At which strain along [100] under uniaxial stress does the volume per atom of SiO2 (C222_1) reach 15.46 Å³, within 0.02 Å³? Calculations with PBE in Quantum ESPRESSO are used to answer this question. Within this study, a crystal can be computed at -1, -0.5, 0, +0.5 and +1 % only.

Starting at 0 % gives a value of 15.65 Å³. It is well established that stretching a crystal usually gives it more volume. As the current result was too high, the setting −1 % was the sensible next choice, and it returned 15.46 Å³. That is close enough to the target of 15.46 Å³, so the search stops after two runs.